**Target mean nearest-neighbour distance within crystals of three elements**

Task: among 13 crystals of three elements, find one with a mean nearest-neighbour distance of 1.963 Å to within 0.030 Å. Candidates are calculated one after another with LDA in VASP 6.6.1.

For guidance, the mean atomic mass of each candidate, already known:

| candidate | mean atomic mass (u) |
|---|---|
| Zn3Se2S (P3m1) | 64.4 |
| ZnCd3Se4 (P-43m) | 89.8 |
| CoAuSn2 (P-3m1) | 123.3 |
| Si3Sn2C (P3m1) | 55.6 |
| BeGeSb2 (R3m) | 81.3 |
| RbMgF3 (cubic perovskite) | 33.4 |
| MgZn3O4 (Cm) | 35.6 |
| Li2SO (P6_3mc) | 15.5 |
| Ni2PtSi3 (P-4m2) | 66.1 |
| Co3IrSi8 (Cmmm) | 49.5 |
| Ta3Ru5W2 (P4/mmm) | 141.6 |
| PtRhMo2 (Pmm2) | 122.5 |
| ZrTiSn2 (Pmn2_1) | 94.1 |

Among crystals of three elements, a higher mean atomic mass mostly goes with a larger mean nearest-neighbour distance in earlier results. We use that to guide the choice. Run 1 is Ta3Ru5W2, and the mean nearest-neighbour distance comes out as 2.687 Å. Too high, so we chose MgZn3O4, with a lower mean atomic mass of 35.6 u. It gives 1.947 Å. That settles it: this is the crystal we were looking for.